### Screening crystals of space group Cm for a target band gap

The search looked for a band gap of 3.85 eV, within 0.10 eV, among 10 crystals of space group Cm. Each candidate was calculated in turn in GPAW at the HSE06@PBE level. The calculations used structures previously relaxed with PBEsol.

The mean atomic mass was already known for each candidate and is listed below.

```
candidate     mean atomic mass (u)
GaInBN3                       39.6
Al2In3SbAs4                   82.0
Al2Ga3N5                      33.3
Al5In2Sb6As                   83.6
Al3In2P4N                     44.8
ZrSnPb2O6                     72.0
Ge5Te2Se2S                    80.8
MgZn3Se4                      67.0
Zn2Cd4Te3Se3                 100.0
Zn3CdTeSe3                    84.1
```

Earlier results for crystals of space group Cm showed that those with a higher mean atomic mass mostly had a smaller band gap, and this guided the choice of candidates.

First, GaInBN3 was taken, giving a band gap of 2.42 eV. Since the value fell short of the target, the next candidate was Al2Ga3N5, with a lower mean atomic mass of 33.3 u. Its result was 3.90 eV. This was the crystal sought, and the search ended after two runs.